# Finding the pressure at which ZrC (rock salt) reaches a target phonon-limited resistivity at 300 K

Using the unnamed code with PBEsol, we search for the pressure that gives ZrC (rock salt) a phonon-limited resistivity at 300 K of 15.4 μΩ cm, accepting any result within 0.1 μΩ cm of this value. Within the present set of calculations, the setting can take only the values 0, 2, 4 and 6 GPa, and values in between are not accessible.

The search opens with a run at 0 GPa, which gives 16.1 μΩ cm. With the first run placed at the outermost setting and its result above the target, every remaining candidate lies on one side. The next step is 4 GPa, and it gives 14.8 μΩ cm. Fitting a straight line to the last two results suggests a setting of about 2.2 GPa. The run at 2 GPa, which is closest to this estimate, gives 15.4 μΩ cm. That is close enough to the target, so the search stops at this point, having taken three runs.